# Progress on adjusting pressure to bring the mean nearest-neighbour distance of Nb2AlC (P6_3/mmc) to a target value

For Nb2AlC (P6_3/mmc), the task is to tune the pressure until the mean nearest-neighbour distance is 2.3306 Å, within 0.0020 Å. Each setting is calculated with PET-MAD-S 1.6 in UPET. Only the settings 0, 3, 6 and 12 GPa are available for runs.

The search begins at 0 GPa, with a result of 2.3535 Å. Our current value was too high. Physics helps here: pressure usually brings the atoms closer together. That fixes the side of the next setting, 6 GPa, and the run there gave 2.3317 Å. The value is within the tolerance, and we stopped the search at this point, after two runs in total.